### Selecting from crystals of the CdI2 type by minimum optical phonon frequency

The target is a minimum optical phonon frequency of 138.91 cm⁻¹, within 6.00 cm⁻¹, among 11 crystals of the CdI2 type. Each candidate is calculated separately with PBE+D3(BJ) in VASP 6.6.1.

Known values of mean nearest-neighbour distance from earlier calculations:

```
candidate  mean nearest-neighbour distance (Å)
IrSe2                                     2.49
IrS2                                      2.36
TiTe2                                     2.75
IrTe2                                     2.66
SiS2                                      2.30
HfSe2                                     2.67
VS2                                       2.33
TaSe2                                     2.60
NbTe2                                     2.79
GeSe2                                     2.57
MgBr2                                     2.67
```

Earlier results for crystals of the CdI2 type show that those with a larger mean nearest-neighbour distance mostly have lower values of minimum optical phonon frequency. This guides the choice.

Calculated first, MgBr2 gives 93.34 cm⁻¹.

The value is too low, so GeSe2 is tried next for its smaller mean nearest-neighbour distance of 2.57 Å. It gives 112.81 cm⁻¹.

The last two results, joined by a straight line, suggest a mean nearest-neighbour distance of about 2.44 Å. Among the rest, IrSe2 (2.49 Å) is nearest. It gives 151.95 cm⁻¹.

No untried candidate has a mean nearest-neighbour distance between 2.49 Å and 2.57 Å, the range indicated by the results and the search rule. The search therefore ends without a hit. Of the crystals tried, IrSe2 came closest, at 151.95 cm⁻¹.